The question is which biaxial strain in the (010) plane brings the density of TaNbAsP (Imm2) to 9.84 g/cm³, within 0.02 g/cm³. Calculations with r2SCAN in GPAW answer it. The set of possible settings is limited to -3.6, -2.4, -1.2 and 0 %.

The search starts at 0 %. The result is 9.45 g/cm³. The value so far is too low. It is known that stretching a crystal usually lowers its density. This points to -2.4 %. The run there gave 9.70 g/cm³.

A straight line through the last two runs reaches the target near -3.7 %. The nearest available setting is -3.6 %. It gives 9.83 g/cm³. This is within the tolerance. The search ends.